Search of elemental crystals for a specified value of transverse speed of sound

The aim is to identify which of 10 elemental crystals has a transverse speed of sound of 3.147 km/s, within 0.060 km/s. The transverse speed of sound is calculated for one candidate at a time, using revPBE in GPAW.

Values of the mean nearest-neighbour distance from earlier calculations are available for each candidate and are shown in the table below.

| candidate | mean nearest-neighbour distance (Å) |
|---|---|
| Si (diamond) | 2.38 |
| Al (fcc) | 2.87 |
| Au (fcc) | 2.97 |
| Ir (fcc) | 2.74 |
| Pt (fcc) | 2.82 |
| Nb (bcc) | 2.88 |
| Sn (diamond) | 2.90 |
| Ti (fcc) | 2.93 |
| W (bcc) | 2.76 |
| Ge (diamond) | 2.51 |

Earlier results for elemental crystals show that those with a larger mean nearest-neighbour distance mostly have a lower transverse speed of sound. This relation is used to guide the choice of candidates.

Ti is taken as the first candidate. The calculated transverse speed of sound is 2.862 km/s.

Being below the target, this result points to a crystal with a smaller mean nearest-neighbour distance. Nb, whose mean nearest-neighbour distance is 2.88 Å, gives 1.796 km/s.

The calculation for Nb moves the result away from the target. Since this contradicts the rule of thumb, the mean nearest-neighbour distance cannot be the only relevant factor. The search proceeds with the remaining candidates. Since the result falls short of the target, the next candidate should have a smaller mean nearest-neighbour distance. Ir, at 2.74 Å, is selected and yields 3.149 km/s.

This crystal is therefore the one sought, and the search ends after three runs.